## Search over biaxial strain in the (0001) plane for a target mean nearest-neighbour distance in IrSn (NiAs type)

The aim is to find the biaxial strain in the (0001) plane that brings the mean nearest-neighbour distance of IrSn (NiAs type) to 2.700 Å, within 0.002 Å. We answer this with PET-OMat-S in UPET. The available settings are limited to -1.6, -0.8, 0, +0.8 and +1.6 %.

A first run at +1.6 % gives a value of 2.744 Å. We know that stretching a crystal usually moves its atoms apart. As the present value is too high, the search continues with +0.8 % and obtains 2.733 Å. A linear estimate from the last two runs places the target near −1.60 %. We run the closest available setting, −1.6 %, and obtain 2.700 Å. This lies within the tolerance of the target, and the search ends here.